At which biaxial strain in the (0001) plane does Pb2SeS (R-3m) attain a mean nearest-neighbour distance of 3.0294 Å, within 0.0008 Å? The question was addressed by a series of r2SCAN calculations in VASP 6.6.1. No settings other than 0, +0.5, +1 and +1.5 % are accessible in the calculations.

The first run, at 0 %, gave 3.0195 Å. It is known that stretching a crystal usually moves its atoms apart. Because the current value is too low, +1 % was chosen next, and it yielded 3.0296 Å. At +1 %, the result of 3.0296 Å satisfies the target of 3.0294 Å. In total, two runs were needed. If exactly 3.0294 Å is required, interpolation between the runs gives a setting of about +0.980 %.